The goal is a minimum direct gap of 3.499 eV, with a tolerance of 0.070 eV, among 8 crystals that contain lanthanum. We work through them one by one with r2SCANh calculations in VASP. The structures weren't relaxed again. They had been relaxed with r2SCAN before.

We start with the mean atomic mass, which is known for all of them.

| candidate | structure | mean atomic mass (u) |
|---|---|---|
| LiLaTi2O6 | P4/mmm | 33.8 |
| NaLaTi2O6 | P4/mmm | 35.4 |
| KLaHf2O6 | I-42m | 63.1 |
| La2TiO5 | Pnma | 50.7 |
| LaYAl2O6 | P-3m1 | 37.8 |
| KLaTi2O6 | P4/mmm | 37.0 |
| LaLuAl2O6 | P-3m1 | 46.4 |
| LaAl2BiO6 | P-3m1 | 49.8 |

The choice is guided by earlier results for crystals that contain lanthanum, in which a higher mean atomic mass mostly came with a larger minimum direct gap.

1. We start with LaYAl2O6, and its minimum direct gap comes out at 5.252 eV.
2. Since that's too high, we look for a lower mean atomic mass. For LiLaTi2O6 the mean atomic mass is 33.8 u, and the result is 3.455 eV.

That is within the tolerance, so this crystal is the one we were looking for, found after two runs.